Search over biaxial strain in the (001) plane for a chosen volume per atom of Ru3WO8 (P2/m)

This search looks for the biaxial strain in the (001) plane at which the volume per atom of Ru3WO8 (P2/m) hits 10.65 Å³ to within 0.01 Å³, using PBEsol as implemented in GPAW 26.7.0. Only 0, +1.5, +3 and +4.5 % are available as settings for a run.

A first calculation at 0 % yields 10.53 Å³.

The value so far is too low. Since stretching a crystal usually gives it more volume, the next setting to try is +1.5 %, which gives 10.60 Å³.

The linear estimate from the two latest results is about +2.6 %. At +3 %, the nearest available setting, the result is 10.65 Å³.

That meets the target of 10.65 Å³ within the tolerance, so no further runs are needed.

The table below collects every run mentioned so far, kept in the order it was carried out.

| strain (%) | volume per atom (Å³) |
|---|---|
| 0 | 10.53 |
| 1.5 | 10.60 |
| 3 | 10.65 |